In this example we ask which of 8 films with (111) faces has a surface energy of 0.54 J/m², within 0.03 J/m². The surface energy is calculated for one candidate at a time, using PET-MAD-S 1.6+D3(BJ) in UPET 0.3.1. For each candidate, the mean nearest-neighbour distance is known from earlier calculations and is shown below.

```
candidate      crystal structure    film  mean nearest-neighbour distance (Å)
Cs2SnI6(111)               Fm-3m  13.3 Å                                3.125
Cs2SnBr6(111)              Fm-3m  18.7 Å                                2.880
SrF2(111)               fluorite  13.3 Å                                2.484
Li2S(111)           antifluorite   9.9 Å                                2.418
Ag2O(111)                  Pn-3m   5.4 Å                                2.061
Mg2Ge(111)          antifluorite  11.1 Å                                2.713
CaCl2(111)              fluorite   7.6 Å                                2.888
Li2Te(111)          antifluorite  11.2 Å                                2.751
```

For films with (111) faces, earlier results suggest a simple rule: where the mean nearest-neighbour distance is larger, the surface energy is mostly lower. We let this rule guide the search.

To begin with, we calculate Ag2O(111) and find a surface energy of 0.85 J/m². The result exceeds the target. Following the rule of thumb, we move to a larger mean nearest-neighbour distance and calculate Li2S(111), whose mean nearest-neighbour distance is 2.418 Å. The result is 0.59 J/m². Assuming a straight line through the two most recent points, the target should correspond to a mean nearest-neighbour distance of about 2.487 Å. We therefore calculate SrF2(111), whose mean nearest-neighbour distance of 2.484 Å is closest, and obtain 0.55 J/m². With this result we have found the crystal we were looking for, and no further candidates need to be examined.